### Tuning the mean nearest-neighbour distance of Si (diamond) by share of Si replaced by Sn

Using SevenNet 0.13.0 and SevenNet-0, a series of runs was performed on Si (diamond) to locate the share of Si replaced by Sn at which its mean nearest-neighbour distance equals 2.4314 Å within 0.0300 Å. Results can be obtained at 0, 25, 50, 75 and 100 %, but not at intermediate or further settings.

The first run, at 50 %, gives 2.6209 Å.

The value is too high. To establish which way to move, a further run is made at 75 %, with the result 2.6977 Å.

The last step went in the wrong direction, so the next run is made on the other side, at 25 %, giving 2.4293 Å.

The tolerance is satisfied with this run, which concludes the search after three runs.